Problem: which of 9 crystals of space group Amm2 has a shear modulus of 67 GPa within 3 GPa? The shear modulus is calculated one candidate at a time with SevenNet-l3i5 in SevenNet 0.13.0.

Known volume per atom of the candidates (earlier calculations):

| candidate | volume per atom (Å³) |
|---|---|
| YBi3Se2O4 | 18.895 |
| CdGeAs2 | 26.984 |
| Co4NiRu3 | 11.922 |
| Co2NiPt | 12.166 |
| B4BiP3 | 13.665 |
| Mg2CrMoO8 | 13.312 |
| Co5Ir | 11.635 |
| Ba2AlAs | 34.782 |
| K2NaLiTa4O12 | 12.935 |

For crystals of space group Amm2, earlier results indicate that the shear modulus is mostly lower where the volume per atom is larger. The search uses this as a guide.

1. The first run, on Co2NiPt, yields 59 GPa.
2. Since the value lies below the target, Co5Ir is chosen for its smaller volume per atom of 11.635 Å³. It yields 84 GPa.
3. Since the value lies above the target, Co4NiRu3 is chosen for its larger volume per atom of 11.922 Å³. It yields 79 GPa.

Outcome after three runs: no match. Expected range of volume per atom, from the results and the search rule: 11.922 Å³ to 12.166 Å³. Untried candidates in this range: none. Closest result: Co2NiPt, at 59 GPa.